**PtS2 (CdI2 type): biaxial strain in the plane normal to [001] required for a given shortest interatomic distance**

The aim was to find the biaxial strain in the plane normal to [001] at which the shortest interatomic distance of PtS2 (CdI2 type) reached 2.392 Å, within 0.002 Å. This was determined by calculations with PBEsol in the unnamed plane-wave code. Calculations could be carried out only at -3, -2.5, -2, -1.5, -1, -0.5, 0, +0.5, +1.5, +2, +2.5 and +3 %.

The run at -0.5 % came first and gave 2.371 Å. The value so far was too low. Since stretching a crystal usually moves its atoms apart, the next run used +2.5 %, which gave 2.395 Å. A straight line through the last two runs reached the target at about +2.12 %. The nearest available setting, +2 %, gave 2.391 Å. With this value inside the tolerance, the search was complete after three runs.